For MoSe2 (P6_3/mmc), we look for the number of layers that gives an ionisation energy of 5.236 eV within 0.020 eV. The ionisation energy is calculated with rev-vdW-DF2, using VASP 6.6.1. Runs can be done at 1, 2, 3 and 5 layers, and at no other setting.

Starting at 3 layers, the calculation gives 5.273 eV.

The value is above the target. With only one run we cannot tell which way to move, so we try 5 layers. The result is 5.229 eV. No further runs are needed, because this value is within the tolerance. In total, the search took two runs.